We search 11 crystals that contain oxygen for one with a volume per atom of 10.93 Å³ to within 0.20 Å³, computing each candidate in turn with PBEsol in VASP.

Each candidate's mean atomic mass, known in advance, is given in the table.

| candidate | mean atomic mass (u) |
|---|---|
| Mn2TeO6 (P4_2/mnm) | 37.1 |
| Ce2AsO2 (I4/mmm) | 77.4 |
| Li2MoGeO6 (R-3) | 27.8 |
| Zn4AlGaO7 (P6_3/mmc) | 36.2 |
| EuO (rock salt) | 84.0 |
| MgCd3Sn2O8 (Pm) | 51.9 |
| ZrVO4 (Pc) | 34.4 |
| HgSiO3 (C2/m) | 55.3 |
| SiPbO4 (I-4m2) | 49.9 |
| Li2TiPbO4 (I-4m2) | 41.6 |
| NbVO4 (P2_1) | 34.6 |

Guided by earlier results for crystals that contain oxygen, in which the volume per atom is mostly larger where the mean atomic mass is higher, the search proceeds accordingly. Starting with Ce2AsO2, we obtain a volume per atom of 17.81 Å³. Since the value lies above the target, we choose Li2MoGeO6, a crystal with a lower mean atomic mass (27.8 u). It returns 9.50 Å³. Drawing a straight line through the last two results suggests a mean atomic mass near 36.3 u. The nearest remaining candidate is Zn4AlGaO7 (36.2 u), giving 10.94 Å³. This crystal meets the target of 10.93 Å³ within the tolerance, so the search stops here.